The task is to find the biaxial strain in the (0001) plane that brings the volume per atom of AlFe2BiO6 (R3) to 11.151 Å³, within 0.010 Å³, with PET-OMat-S calculations in UPET 0.3.1. Runs could be performed at -2.4, -1.6, -0.8 and 0 % and at no other settings.

Starting at −0.8 %, the result is 11.340 Å³. The result is too high, and because stretching a crystal usually gives it more volume, the search moves to −1.6 %, where the value is 11.244 Å³. A straight line through the last two runs reaches the target at about −2.37 %. The nearest available setting, −2.4 %, gives 11.150 Å³. The result meets the target of 11.151 Å³ within the tolerance, so the search stops here.